Finding which of the 9 crystals that contain potassium has a minimum direct gap of 3.7 eV, within 0.1 eV, meant calculating the candidates one after the other, which I did with WC in Quantum ESPRESSO 7.5. The crystal structures themselves had been relaxed beforehand with PBE.

The mean atomic mass was known beforehand for all candidates, and I have listed it in the table below.

```
candidate           mean atomic mass (u)
KZr2BiO6 (C2/m)                    52.65
K2Au2I3Cl3 (Fmm2)                  95.92
K2PtH6 (Fm-3m)                     31.04
KBiS2 (R-3m)                       78.05
KScHf2O6 (Amm2)                    53.70
K2CO3 (C2/c)                       23.03
K2Li3GaO4 (P2_1/c)                 23.27
KHf2BiO6 (C2/m)                    70.11
KNaNbVO6 (Pmmm)                    30.19
```

In earlier results for crystals that contain potassium, the ones with a higher mean atomic mass mostly have a smaller minimum direct gap, so I picked candidates with that in mind. My first choice was K2Li3GaO4, and its minimum direct gap turned out to be 3.4 eV. The value fell short, so I went on to K2CO3, whose mean atomic mass of 23.03 u is lower. It came out at 3.8 eV. This is therefore the crystal the search was meant to find, reached after two runs.